Among 12 crystals of four elements, the crystal with a band gap of 5.50 eV, within 0.20 eV, was searched for by calculating candidates individually with PBEsol+D3 in SIESTA. Prior to these calculations, all structures were relaxed with PBEsol.

The mean atomic mass of every candidate is known in advance and is given in the following table.

\begin{tabular}{lrr}
\hline
candidate & structure & mean atomic mass (u) \\
\hline
LiH2BrO & Cmcm & 21.0 \\
Cs2AgSbCl6 & P4/mmm & 70.8 \\
LiH2IO & Cmcm & 30.4 \\
Cs2Sn2Br3Cl3 & P-4m2 & 84.9 \\
Si4GeSn3C8 & R3m & 39.8 \\
Si2GeSnO8 & P3 & 31.3 \\
Mg4SiGeO8 & P3m1 & 23.3 \\
LiH2ClO & Cmcm & 12.1 \\
KLaSn2O6 & P4/mmm & 51.1 \\
AlGaIn4Sb6 & Cm & 107.2 \\
Al2GaIn2N5 & R3m & 42.3 \\
ZnCd2SeS2 & I-4m2 & 72.2 \\
\hline
\end{tabular}

For crystals of four elements, previous calculations indicate that those with a higher mean atomic mass mostly have a smaller band gap, and the next candidate was chosen on this basis.

The search started with Cs2Sn2Br3Cl3, yielding 0.36 eV. Since the value was too low, LiH2ClO was calculated next, its mean atomic mass of 12.1 u being lower. The result was 5.57 eV. As the value lies within the tolerance, this is the crystal sought, found after two runs.